GaInSb2 (P3m1): the strain along [1-100] under uniaxial stress that gives a wanted uniaxial stress

We searched for the strain along [1-100] under uniaxial stress that brings the uniaxial stress of GaInSb2 (P3m1) to 0.85 GPa within 0.20 GPa, using PET-OMAD-S in UPET. The calculations are limited to -3, -1.5, +1.5 and +3 %.

The run at +3 % comes first and gives 1.63 GPa.

-1.5 % is run next, because the value is too high and more stretching needs more tensile stress. It gives -0.82 GPa.

A straight line through the last two runs reaches the target near +1.6 %. The nearest available setting, +1.5 %, gives 0.83 GPa.

This lies close enough to the target of 0.85 GPa, and the search is complete after three runs.